Among 13 crystals of space group P-4m2, I looked for one with an effective electron mass of 0.44 mₑ, within 0.02 mₑ, calculating one at a time with AM05 in SIESTA.

The table below collects the band gap of the candidates from earlier calculations.

| candidate | band gap (eV) |
|---|---|
| Al2GaInN4 | 1.84 |
| Pb2SeS | 0.52 |
| Cd2SeS | 0.94 |
| LaTaO4 | 1.91 |
| KMgScN2 | 1.63 |
| Al2GaInSb4 | 0.50 |
| NaLiHgTe2 | 0.46 |
| CdZnS2 | 1.60 |
| Be2TeS | 1.56 |
| GaBN2 | 3.06 |
| Mg2SeS | 2.90 |
| YGaN2 | 0.39 |
| AlInP2 | 1.42 |

Earlier results for crystals of space group P-4m2 show that those with a larger band gap mostly have a larger effective electron mass as well, so I used that to guide the choice. CdZnS2 came first and gave 0.15 mₑ. That is too low, so the next candidate needed a larger band gap: Mg2SeS, with 2.90 eV. It gave 0.23 mₑ. Since the result was too low, I moved to a crystal with a larger band gap, GaBN2 (3.06 eV), and got 0.45 mₑ. Since this is within the tolerance, this crystal is the answer, found after three runs.